The aim is to find, among 10 crystals of four elements, a crystal with a maximum zone-centre phonon frequency without LO shift of 735 cm⁻¹, allowing 20 cm⁻¹. Calculations with SevenNet-l3i5 in SevenNet are done for one candidate after another. Each candidate's mean nearest-neighbour distance is known from earlier calculations. These values are shown below.

| candidate | structure | mean nearest-neighbour distance (Å) |
|---|---|---|
| In2Pd3PCl | R3m | 2.4668 |
| TiNb2CN2 | P3m1 | 2.1782 |
| ScTaPb2S6 | C2/m | 2.5589 |
| ZnCu2SiS4 | Pmn2_1 | 2.2149 |
| AlGa3Sb2As2 | P-4m2 | 2.5728 |
| Mg2HfTiO6 | P4/mmm | 2.1155 |
| TiAl4CoNi2 | Pmmm | 2.5006 |
| ScTaSn2O6 | P4/mmm | 2.1494 |
| Rb3Ta2NbO9 | P-3m1 | 2.2055 |
| InCu7Ag2Sn2 | P3m1 | 2.6591 |

Among crystals of four elements, a larger mean nearest-neighbour distance has mostly gone together with a lower maximum zone-centre phonon frequency without LO shift in earlier results, and the search makes use of this.

For ScTaPb2S6, the first candidate, the calculated maximum zone-centre phonon frequency without LO shift is 404 cm⁻¹. Since the value is too low, we move to a crystal with a smaller mean nearest-neighbour distance, namely ZnCu2SiS4 at 2.2149 Å. Its result is 484 cm⁻¹. That falls short of the target, which points to a smaller mean nearest-neighbour distance. The next candidate is Mg2HfTiO6 (2.1155 Å), and it yields 893 cm⁻¹. A linear estimate from the last two results suggests a mean nearest-neighbour distance near 2.1539 Å. The closest remaining candidate is ScTaSn2O6, with 2.1494 Å, which yields 740 cm⁻¹. Since this result falls within the tolerance, this is the crystal that was sought, found after four runs.